Finding the strain along [010] under uniaxial stress that gives TaNb2Al7Ni2 (Cm) the wanted uniaxial stress

Our goal here: a uniaxial stress of −4.70 GPa for TaNb2Al7Ni2 (Cm), within 0.80 GPa, by choosing the right strain along [010] under uniaxial stress. All runs are done with PBEsol in GPAW. Calculations are limited to this set: -3, -1.5, +1.5 and +3 %.

Starting at +1.5 %, we obtain 3.63 GPa. We know that more stretching needs more tensile stress. With the current value too high, that points towards −1.5 %, and the run there gives −4.16 GPa. The result lies within the tolerance, which completes the search.